Finding the biaxial strain in the (010) plane that gives SiGe2SnO8 (Immm) a chosen volume per atom

Here the task is to find the biaxial strain in the (010) plane that brings the volume per atom of SiGe2SnO8 (Immm) to 9.90 Å³, with a tolerance of 0.02 Å³. The runs are done with MACE-MPA-0 in MACE. Runs are possible at -2.4, -1.6, -0.8 and 0 %, and at no other settings.

To start, I take 0 % and get 10.02 Å³. So far the result is too high, and I know that stretching a crystal usually gives it more volume. That points me to -1.6 %. It gives 9.76 Å³. The linear estimate from the last two runs is about -0.74 %. The nearest setting I can use is -0.8 %, and there I obtain 9.89 Å³. The result lies within the tolerance of the target, so I am done after three runs.